### Target transverse strain of Al (fcc) and the corresponding strain along [110] under uniaxial stress

The task is to find the strain along [110] under uniaxial stress at which the transverse strain of Al (fcc) reaches 0.15 %, to within 0.03 %. Calculations with revPBE in SIESTA are used to answer it. For this study, calculations are possible at -1, -0.5, +0.5 and +1 % and at no other setting.

The first run, at +1 %, gives -0.22 %. Because a crystal that is stretched in one direction usually shrinks across it, a value that is too low points towards +0.5 %. That setting is run next and yields -0.10 %. A straight line through the last two runs reaches the target at about -0.54 %. The nearest available setting is -0.5 %, which gives 0.10 %. The change was in the right direction but insufficient, so we went on to -1 %, which gives 0.23 %. The target of 0.15 % falls between the results for the neighbouring settings -1 % and -0.5 %. Neither is within tolerance, so the search closes with no setting found. The best available is -0.5 % at 0.10 %, and a straight-line estimate puts the target near -0.69 %.